### Adjusting number of layers to reach a target electron affinity in PtO2 (CdI2 type)

The aim of this series is to determine at which number of layers the electron affinity of PtO2 (CdI2 type) reaches 5.5 eV, within 0.1 eV. Calculations with vdW-DF-C09 in SIESTA are used to answer this. Runs are possible at 1, 2, 3 and 4 layers and at no other settings.

The initial run was made at 2 layers and produced 5.7 eV. This value is too high, and a single run does not show in which direction to proceed. A second run was therefore made at 4 layers, giving 5.9 eV. The last step went in the wrong direction, so the next run was made on the other side, at 1 layer. It gave 5.5 eV. At 1 layer, the result of 5.5 eV lies within the tolerance, and the search was concluded after three runs.